Among 8 crystals of space group R3m that contain cobalt, we look for one with a lattice parameter c of 23.13 Å, within 0.10 Å. The lattice parameter c is calculated with r2SCAN in GPAW for one candidate after another. The following table gives the mean atomic mass of all candidates, known before the search begins.

| candidate | mean atomic mass (u) |
|---|---|
| ZrCoSi2Ge2 | 58.6 |
| Ti2CoRuSb2 | 83.2 |
| Ti2TaNbCo8 | 70.1 |
| HfCoSi2Ge2 | 73.1 |
| Ti2FeCoSb2 | 75.7 |
| TiTaNb2Co8 | 73.8 |
| TiCoSi2Ge2 | 51.4 |
| CoNiPt2Si2 | 94.0 |

A useful guide comes from earlier results for crystals of space group R3m that contain cobalt. Those with a higher mean atomic mass mostly have a smaller lattice parameter c, so we pick candidates with this in mind. First we calculate HfCoSi2Ge2 and find 24.06 Å. The value lies above the target. Moving to a higher mean atomic mass, we calculate Ti2FeCoSb2, whose mean atomic mass is 75.7 u, and get 20.60 Å. The last two results, joined by a straight line, reach the target at a mean atomic mass of roughly 73.8 u. TiTaNb2Co8, with 73.8 u, is the nearest candidate left, and its result is 23.08 Å. This is the crystal we were looking for, and the search ends here after three runs.